**Screening crystals that contain oxygen for a given density**

Among 11 crystals that contain oxygen, which has a density of 4.89 g/cm³, within 0.30 g/cm³? To find out, we calculated the density of one candidate at a time with LDA in Quantum ESPRESSO.

Before the search, the mean atomic mass of each candidate was already available. It is listed below.

| candidate | mean atomic mass (u) |
|---|---|
| Mg2Ti3SnO10 (Cm) | 29.4 |
| HfGeO4 (Cmmm) | 52.5 |
| Ca2TiSnO6 (P4/mmm) | 34.3 |
| LiNbCrO4 (Imma) | 30.8 |
| BaSrHf2O6 (Fm-3m) | 67.8 |
| Ca4P2O (I4/mmm) | 34.0 |
| LiAlO2 (R-3m) | 16.5 |
| AgAu3O2 (R-3m) | 121.8 |
| MgSnO3 (R-3) | 38.2 |
| GeO2 (rutile) | 34.9 |
| Co2PdPtO4 (C2/m) | 60.4 |

The choice is guided by earlier results for crystals that contain oxygen: those with a higher mean atomic mass mostly also have a higher density.

We started with Ca4P2O, which gives 2.78 g/cm³.

The result falls short of the target, which points to a crystal with a higher mean atomic mass. For HfGeO4, with 52.5 u, the value is 8.13 g/cm³.

The linear estimate based on the last two results is a mean atomic mass of about 41.3 u. We therefore calculated MgSnO3, whose mean atomic mass of 38.2 u is the closest among those left, and obtained 5.78 g/cm³.

Fitting a straight line to the last two results gives a mean atomic mass of about 32.8 u for the target. The next candidate is Ca2TiSnO6 (34.3 u), the nearest one remaining, which gives 4.80 g/cm³.

This crystal therefore meets the requirement, and no further candidates need to be calculated.